Which share of In replaced by Ga gives InAs (rock salt) a lattice parameter a of 5.5922 Å, within 0.0200 Å? Each run is a PBEsol calculation in VASP. Only the settings 0, 25, 50, 75 and 100 % are open for runs.

At 50 % the calculation gives 5.4996 Å.
Too low. One run does not show which way to go, so a second run is made at 75 %: 5.4090 Å.
Drawing a straight line through the last two results gives about 24 %. 25 % is the nearest setting and yields 5.5805 Å.
That lies close enough to the target of 5.5922 Å, and the search stops here after three runs.

Runs, in the order made:

| share replaced (%) | a (Å) |
|---|---|
| 50 | 5.4996 |
| 75 | 5.4090 |
| 25 | 5.5805 |